**Tuning the width of the top valence band of CdS (zinc blende) by isotropic strain**

Using the unnamed code with r2SCAN, we searched for the isotropic strain that brought the width of the top valence band of CdS (zinc blende) to 2.16 eV, within a tolerance of 0.01 eV. Only the settings 0, +1, +2 and +2.5 % were available for the calculations.

The starting point was +1 %, with a result of 2.06 eV.

As the value lay below the target and its dependence on the setting was not yet known, a second point at 0 % was calculated. It gave 2.16 eV.

This value fell within the tolerance, so the search was concluded after two runs.